Which of these 11 crystals that contain antimony has a density of 4.72 g/cm³, to within 0.20 g/cm³? We work through them one at a time with PBE+D3(BJ) in CP2K.

The table below lists the mean atomic mass of each candidate, which is already known.

```
candidate,mean atomic mass (u)
Cd2SbCl (R3m),95.5
Bi3Sb5 (Cm),154.5
Al2Ga2BiSb3 (Pmm2),96.0
Na3Sb (Fm-3m),47.7
Ga5Sb3AsP (R3m),82.0
InAuSb2 (R3m),138.8
LaSb2 (Cmce),127.5
In3Sb2P (I-4m2),103.2
Al3Ga3SbAs5 (Cm),65.5
Na5CuSb2 (R-3m),52.8
AlGa3In2Sb2As4 (Cm),84.1
```

To pick candidates we lean on earlier results for crystals that contain antimony: those with a higher mean atomic mass mostly have a higher density.

1. We begin with Na3Sb and obtain 3.14 g/cm³.
2. Below target, so we go to AlGa3In2Sb2As4, whose mean atomic mass is higher at 84.1 u. Result: 5.21 g/cm³.
3. The linear estimate says a mean atomic mass of about 75.5 u. We pick Ga5Sb3AsP, whose mean atomic mass of 82.0 u is the closest available, and obtain 5.21 g/cm³.
4. Too high. The next candidate is Al3Ga3SbAs5, with a lower mean atomic mass of 65.5 u, and it gives 4.53 g/cm³.

That meets the target of 4.72 g/cm³ within the tolerance, and the search stops here.